This search looked for a density of 16.40 g/cm³, within 0.30 g/cm³, among 9 crystals of three elements. The density was computed candidate by candidate with EAM in LAMMPS 22 Jul 2025. Known values of the mean atomic mass for the candidates were as follows.

```
candidate  structure  mean atomic mass (u)
NiCu2Pt         R-3m                    95
CoCuAg2         P2/m                    85
CoNiPt2           Cm                   127
TiTa2W          C2/c                   148
Co2NiCu         P2/m                    60
NiPdPt2         Pmmm                   139
Al4NiPt         I422                    60
TaAgPt3           Cm                   175
Fe2CoCu         P2/m                    59
```

The choice of candidates followed a trend seen in earlier results for crystals of three elements: where the mean atomic mass was higher, the density was mostly higher as well.

1. The first candidate was NiCu2Pt, with a calculated density of 13.07 g/cm³.
2. Since the value fell short of the target, CoNiPt2 was chosen for its higher mean atomic mass of 127 u. Its result was 16.55 g/cm³.

This was the crystal sought, and the search for 16.40 g/cm³ ended after two runs.